# Screening crystals of space group P-4m2 by bulk modulus

Which of 15 crystals of space group P-4m2 has a bulk modulus of 44.4 GPa, within 3.0 GPa? I worked through them one at a time with r2SCAN+D3(BJ) calculations in VASP.

The table below lists the volume per atom of every candidate, as known from earlier calculations.

```json
[
  {"candidate": "CdHgS2", "volume per atom (Å³)": 25.43},
  {"candidate": "Cd2TeS", "volume per atom (Å³)": 29.63},
  {"candidate": "CdSnAs2", "volume per atom (Å³)": 27.89},
  {"candidate": "Ga2AsP", "volume per atom (Å³)": 21.21},
  {"candidate": "Ga2SbAs", "volume per atom (Å³)": 25.37},
  {"candidate": "HgCdTe2", "volume per atom (Å³)": 34.80},
  {"candidate": "Al2SbAs", "volume per atom (Å³)": 25.72},
  {"candidate": "Hg2SeS", "volume per atom (Å³)": 27.43},
  {"candidate": "Cd2SeS", "volume per atom (Å³)": 26.72},
  {"candidate": "Mg2SeS", "volume per atom (Å³)": 23.94},
  {"candidate": "In2AsP", "volume per atom (Å³)": 26.69},
  {"candidate": "In2SbAs", "volume per atom (Å³)": 31.34},
  {"candidate": "Al3GaSb2P2", "volume per atom (Å³)": 24.17},
  {"candidate": "InBN2", "volume per atom (Å³)": 9.94},
  {"candidate": "B2SbAs", "volume per atom (Å³)": 15.67}
]
```

Among crystals of space group P-4m2, a larger volume per atom has mostly gone with a lower bulk modulus in earlier results. I relied on that when picking candidates.

First I calculated In2AsP and got 65.6 GPa. This is too high, so a crystal with a larger volume per atom is next: CdSnAs2, with 27.89 Å³. It gives 58.8 GPa. With the value too high, the next candidate is Cd2TeS, with a larger volume per atom (29.63 Å³). It yields 51.0 GPa. A linear estimate from the last two results gives a volume per atom of roughly 31.10 Å³, so I went with In2SbAs (31.34 Å³), the closest left, and got 51.7 GPa. That result for In2SbAs goes against the trend, so the volume per atom alone doesn't decide it. I continued from this point. Since the value is too high, the next choice is HgCdTe2, whose volume per atom is larger at 34.80 Å³. The result is 42.9 GPa. So this crystal is the answer, after five runs.